This section determines the biaxial strain in the (0001) plane at which the density of TiS2 (CdI2 type) equals 3.419 g/cm³ to within 0.005 g/cm³, using PBE+D3(BJ) calculations in GPAW 26.7.0. Runs can be performed at 0, +0.5, +1 and +1.5 % and at no other settings.

The search begins at 0 %, where the value is 3.457 g/cm³. The current value is too high. It is known that stretching a crystal usually lowers its density. The search therefore moves to +1 %, which yields 3.402 g/cm³. From a linear estimate based on the last two runs, the target lies at about +0.69 %. The next run is therefore made at +0.5 %, the nearest available setting, and gives 3.429 g/cm³. Neither +0.5 % nor +1 % gives a result within the tolerance, although they are neighbouring settings and the target, 3.419 g/cm³, lies between their results. The closest result is 3.429 g/cm³, for +0.5 %. A linear estimate places the target at about +0.69 %.